Screening films that contain tellurium by electron affinity

Which of 9 films that contain tellurium has an electron affinity of 4.09 eV, to within 0.02 eV? We calculate the electron affinity one candidate at a time with PBEsol in Quantum ESPRESSO 7.5. For each candidate the band gap is already known from earlier calculations:

```
candidate        crystal structure    film  band gap (eV)
MgCdTeS(11-20)                P3m1   8.6 Å           1.87
GeSnTeSe(11-20)                R3m   8.4 Å           0.56
GaAuTeSe(11-20)                R3m   4.3 Å           1.61
Cd3Te2Se(100)                I-4m2   4.5 Å           1.76
HgTe(100)              zinc blende  11.5 Å           0.36
Bi4Te3S3(010)                   Cm   8.4 Å           0.88
Zn5Te2Se3(100)                Imm2   8.2 Å           1.84
CdHg2Te3(010)                 Imm2   6.9 Å           1.00
CdTe(11-20)               wurtzite   9.2 Å           1.64
```

In earlier results for films that contain tellurium, a larger band gap usually came with a smaller electron affinity. The search makes use of this. The first candidate is Cd3Te2Se(100), and its electron affinity comes out as 3.62 eV. We need a higher value, so we choose Bi4Te3S3(010) with its smaller band gap of 0.88 eV. It gives 4.01 eV. A straight line through the last two results puts the target at a band gap of about 0.70 eV. Of the crystals left, GeSnTeSe(11-20) comes nearest, at 0.56 eV, and gives 4.10 eV. This crystal is the one we were looking for.